Setting the phonon-limited electron mobility at 300 K normal to the strained plane of GaN (wurtzite) by adjustment of the biaxial strain in the (11-20) plane

To find the biaxial strain in the (11-20) plane that brings the phonon-limited electron mobility at 300 K normal to the strained plane of GaN (wurtzite) to 1685.82 cm²/(V s) within 2.00 cm²/(V s), a series of PBEsol calculations was run in Quantum ESPRESSO. Mobilities combine HSE06 bands (VASP) with GGA electron–phonon couplings (Quantum ESPRESSO). Calculations are, however, available only at -1.6, -0.8, 0, +0.8 and +1.6 %, so the answer must be drawn from these settings alone.

The first run, at 0 %, gives 1678.72 cm²/(V s). To learn how the value responds, a second calculation is carried out at +1.6 %, the first having come out too low. It yields 1705.17 cm²/(V s).

A linear estimate from the last two points places the target near +0.43 %, so the next run is at +0.8 %, the closest setting available. It gives 1690.73 cm²/(V s). Thus no available setting reproduces the target of 1685.82 cm²/(V s) to within the tolerance. It lies between the values obtained for the adjacent settings 0 % and +0.8 %. The closer is +0.8 %, with 1690.73 cm²/(V s), and interpolating in a straight line between the two gives about +0.47 %.